**Screening yttrium vacancies for a wanted defect formation energy**

Task: find which of 8 yttrium vacancies has a defect formation energy of 11.57 eV within 0.40 eV, calculating the defect formation energy with SevenNet-0 in SevenNet 0.13.0 for one candidate at a time. Each candidate's outward shift of the neighbours, taken from earlier calculations, is listed below.

| candidate | crystal structure | defect | mean outward shift of neighbours (Å) |
|---|---|---|---|
| YN | zinc blende | Y vacancy, cell of 31 atoms | 0.42 |
| Y | hcp | Y vacancy, cell of 35 atoms | -0.02 |
| Y3Si2F | P-4m2 | Y vacancy (16-fold site), cell of 23 atoms | -0.11 |
| Y2SiGeO7 | Cm | Y vacancy, cell of 32 atoms | 0.40 |
| YB2C2 | P4/mbm | Y vacancy, cell of 39 atoms | 0.02 |
| YAl2Ge2 | P-3m1 | Y vacancy, cell of 29 atoms | -0.03 |
| YAlO3 | Imma | Y vacancy, cell of 39 atoms | 0.22 |
| YHg | CsCl type | Y vacancy, cell of 31 atoms | -0.02 |

For yttrium vacancies, earlier results link a larger outward shift of the neighbours mostly to a higher defect formation energy. The next candidate is picked accordingly.

First: the Y vacancy in Y3Si2F, giving 2.46 eV. Too low, hence the Y vacancy in YAlO3, with outward shift of the neighbours 0.22 Å, which is larger. It gives 11.56 eV. This matches 11.57 eV within the tolerance, so this crystal is the one looked for.